We seek the pressure at which BeCdSi2P4 (I-4) has a density of 3.48 g/cm³, within 0.02 g/cm³. The answer comes from PBEsol calculations in GPAW. Only the settings 0, 4, 8, 12 and 16 GPa are available for runs.

We start at 0 GPa. The result is 3.35 g/cm³. A value that is too low calls for a change of setting. Since pressure raises the density, the change went toward 4 GPa. This gave 3.49 g/cm³. This is close enough to the target of 3.48 g/cm³. The search stops here.